The strain along [11-20] under uniaxial stress giving GaIn3As3P (R3m) a uniaxial stress of -1.268 GPa (within 0.200 GPa) is sought. Each run uses PBEsol in Quantum ESPRESSO 7.5. Runs are available only at -3, -1.5, +1.5 and +3 %.

Start at -3 %. Result: -2.448 GPa.

Value so far is too low. Since more stretching needs more tensile stress, the next setting is -1.5 %, which gives -1.156 GPa.

The result is close enough to -1.268 GPa. Search ends.

For reference: -1.268 GPa exactly at about -1.63 % (interpolated).